Finding a crystal with a chosen mean nearest-neighbour distance among crystals that contain mercury

The task is to pick from 10 crystals that contain mercury the one whose mean nearest-neighbour distance comes within 0.020 Å of 2.467 Å. Calculations with PBEsol in the unnamed plane-wave code are run for one candidate at a time.

Before any calculation, the mean atomic mass of all candidates is known. It is listed below.

```
candidate	mean atomic mass (u)
Mg2Cd2HgSe5 (C2)	87
MgHgS2 (R3m)	72
Zn2CdHgSe4 (Pm)	95
Zn2CdHgTe2Se2 (Pc)	107
Hg2TeSe (P2)	152
HgPb3Se4 (R-3m)	142
InHg (R-3m)	158
Zn3Hg2SeS4 (I-4m2)	80
InAgHg2Te4 (I-42m)	142
Tl2HgSiTe4 (I-42m)	143
```

The search is guided by a trend seen in earlier results for crystals that contain mercury. In these, the ones with a higher mean atomic mass mostly have a larger mean nearest-neighbour distance as well.

First we calculate Zn2CdHgTe2Se2 and obtain a mean nearest-neighbour distance of 2.535 Å.

This is too high, so we turn to a crystal with a lower mean atomic mass: Zn2CdHgSe4, whose mean atomic mass is 95 u. It gives 2.490 Å.

A straight line through the last two results puts the target at a mean atomic mass of about 89 u. Of the candidates left, Mg2Cd2HgSe5 comes nearest with 87 u, and it gives 2.590 Å.

With Mg2Cd2HgSe5 the value moved the wrong way, which shows that the mean atomic mass is not the only thing that matters. We carry on. Since the result is too high, we choose MgHgS2, whose mean atomic mass of 72 u is lower. The calculation gives 2.474 Å.

The result meets the condition, so this is the crystal sought, found after four runs.